# Determination of the uniaxial strain along z at which CsPbCl3 (cubic perovskite) attains a target volume per atom

It was to be determined at which uniaxial strain along z the volume per atom of CsPbCl3 (cubic perovskite) comes to 35.92 Å³ within 0.05 Å³. Calculations were performed with the unnamed plane-wave code at the PBEsol level. Runs are available at 0, +0.6, +1.2, +1.8, +2.4 and +3 % only.

The starting point was 0 %, for which 35.48 Å³ was found. So far the result is too low. It is known that stretching a crystal usually gives it more volume. Accordingly, +0.6 % is chosen as the next setting, and 35.69 Å³ is obtained. A linear estimate from the two most recent runs gives about +1.26 %. Since +1.2 % is the nearest available setting, it was used. The result was 35.90 Å³. This lies within the tolerance, and the search is ended.